Here the mean nearest-neighbour distance of PdTe2 (CdI2 type) should come out at 2.6870 Å, within 0.0020 Å. The unknown is the pressure. We search for it with PET-MAD-S 1.6 runs in UPET. Runs are only possible at 0, 1.5, 3 and 6 GPa.

A first calculation at 0 GPa gives 2.7250 Å.

The current value is too high. It is known that pressure usually brings the atoms closer together. This points towards 1.5 GPa, which gives 2.7154 Å.

A linear estimate from the last two points puts the target near 5.9 GPa. We run at 6 GPa, the closest setting on offer, and get 2.6866 Å.

That lies within the tolerance. The search is complete after three runs.